We wanted to find the biaxial strain in the (001) plane at which SnO2 (rutile) had an in-plane stress of -2.42 GPa, give or take 0.40 GPa. For that we ran PBE+D3(BJ) in VASP. Only the settings -1.6, -0.8, +0.8 and +1.6 % are admissible for the calculations.

We started at +1.6 % and got 4.20 GPa. Since more stretching needs more tensile stress, and our value was too high, we went to -0.8 % next. It came out at -2.29 GPa. So we had hit the target within the tolerance and stopped.